Which of 12 crystals that contain tellurium has a maximum atomic spin moment of 2.52 μB, within 0.08 μB? We calculate the maximum atomic spin moment one candidate at a time with PBE in CP2K. The table below lists the density of states near the Fermi level for every candidate, taken from earlier calculations.

\begin{tabular}{lrr}
\hline
candidate & structure & DOS within 0.2 eV of the Fermi level (states/eV per atom) \\
\hline
CrReTe6 & P4/m & 1.125 \\
Mn2TeS & R-3m & 0.527 \\
MnCdTe2 & P-3m1 & 0.211 \\
Mn3HgTe4 & P-3m1 & 0.479 \\
Cr2Te3 & R-3 & 0.281 \\
CrAuTe2 & P-3m1 & 0.373 \\
CrFeTe2 & Imm2 & 0.805 \\
Mn2TeSe & P4/mmm & 0.357 \\
CaMn3Te4 & P-3m1 & 0.512 \\
Mn2Cd2Te3Se & P3m1 & 0.246 \\
Mn3CoTe4 & P-3m1 & 0.567 \\
Fe2TeS & P-6m2 & 1.047 \\
\hline
\end{tabular}

For crystals that contain tellurium, earlier results suggest that the maximum atomic spin moment is mostly smaller where the density of states near the Fermi level is higher, and the search follows this trend.

Our first calculation, for Mn3HgTe4, yields 4.26 μB. The value is above the target. The next candidate should have a higher density of states near the Fermi level. CrFeTe2 has 0.805 states/eV per atom, and it gives 3.94 μB. To bring the value down, the search moves to a higher density of states near the Fermi level and takes CrReTe6 (1.125 states/eV per atom), which gives 0.00 μB. The result is below the target. Next is Fe2TeS, with a lower density of states near the Fermi level of 1.047 states/eV per atom, giving 2.56 μB. This crystal is the one we were looking for, and the search ends here after four runs.